At what strain along [010] under uniaxial stress does the density of In3BAs4 (Pm) reach 5.366 g/cm³, to within 0.006 g/cm³? In this example we answer that question with PBE calculations in VASP. Runs are possible at 0, +1.5, +3 and +4.5 %, and at no other settings in between or beyond these.

At +4.5 %, the first run comes out at 5.294 g/cm³. At the moment the value is too low. It helps to recall that stretching a crystal usually lowers its density. Following this, we choose +3 %, and the result is 5.331 g/cm³. Using a linear estimate based on the last two runs, the target should lie at about +1.6 %. We try +1.5 %, the nearest available setting, which gives 5.370 g/cm³. This is near enough to 5.366 g/cm³, so we stop after three runs.